We search for the pressure that brings the minimum direct gap of Cs2Se (P6_3/mmc) to 2.56 eV within 0.02 eV, using r2SCAN in VASP 6.6.1. The setup permits calculations at 0, 0.5, 1 and 2 GPa and at no other settings.

A first calculation at 2 GPa returns 2.74 eV.

The search opens at the extreme end of the range, and the result there is too high. That leaves settings on one side only. We run 1 GPa next and obtain 2.66 eV.

A straight line through the last two runs reaches the target at about -0.25 GPa. The nearest available setting is 0 GPa, which gives 2.51 eV.

The straight line through the two latest runs hits the target at about 0.33 GPa. We take 0.5 GPa, the nearest setting, and obtain 2.59 eV.

No setting meets the tolerance. The target of 2.56 eV lies between the results for the neighbouring settings 0 GPa and 0.5 GPa, but neither result comes close enough. The nearer one is 0.5 GPa, with 2.59 eV, and a straight line between the two results reaches the target at about 0.31 GPa.